Adjusting the share of Te replaced by Se to reach a wanted lattice parameter c in CdCu2SiTe4 (Aem2)

We want the share of Te replaced by Se at which CdCu2SiTe4 (Aem2) has a lattice parameter c of 11.675 Å. A deviation of up to 0.060 Å is acceptable. The calculations use PBEsol in the unnamed code. The calculations are limited to the settings 0, 12.5, 62.5, 87.5 and 100 %.

At 87.5 %, the calculation gives 11.335 Å. That is too low. A single point does not show the trend. A run at 62.5 % gives 11.562 Å. The direction is correct. The step was too small, so we try 0 %. This gives 11.944 Å. The target lies between the results at 0 % and 62.5 %. So we try 12.5 %, which lies between them. It gives 11.871 Å. Look at the neighbouring settings 12.5 % and 62.5 %. Their results bracket 11.675 Å. Both miss the tolerance. The best available choice is 62.5 %, at 11.562 Å. Interpolating linearly gives an estimate of about 44 %.

The table that follows repeats each run described above. The runs are given in the order in which they were made.

| share replaced (%) | c (Å) |
|---|---|
| 87.5 | 11.335 |
| 62.5 | 11.562 |
| 0 | 11.944 |
| 12.5 | 11.871 |